# Finding the biaxial strain in the (001) plane that gives BaSe3 (P-42_1m) a target density

Here the goal is a density of 5.20 g/cm³ for BaSe3 (P-42_1m), to within 0.01 g/cm³, by adjusting the biaxial strain in the (001) plane. I did the calculations with r2SCAN in VASP. Keep in mind that I can only compute at 0, +0.75, +1.5 and +2.25 %.

My first run was at +1.5 %, which gives 5.26 g/cm³. The result so far is too high, and stretching a crystal usually lowers its density. That points to +2.25 %, and the run there gave 5.20 g/cm³. That meets the target within the tolerance, after two runs.